This search concerns Ge2SnO6 (C2): which share of O replaced by S brings its formation energy to -0.24 eV/atom, within 0.06 eV/atom? Each run is a calculation with PBE in CP2K 2026.2. Calculations are possible at 0, 33.3, 66.7, 83.3 and 100 % and at no other settings.

The first run, at 66.7 %, gives -0.57 eV/atom. The result falls short of the target. To find which way to go, a further run is made at 0 %, which gives -1.38 eV/atom. The last two runs, joined by a straight line, point to about 94 %. At 100 %, the nearest setting available, the result is -0.22 eV/atom. This agrees with the target of -0.24 eV/atom within the tolerance. The search stops.

The runs described above are tabulated here in chronological order.

```json
[
  {"share replaced (%)": 66.7, "formation energy (eV/atom)": -0.57},
  {"share replaced (%)": 0, "formation energy (eV/atom)": -1.38},
  {"share replaced (%)": 100, "formation energy (eV/atom)": -0.22}
]
```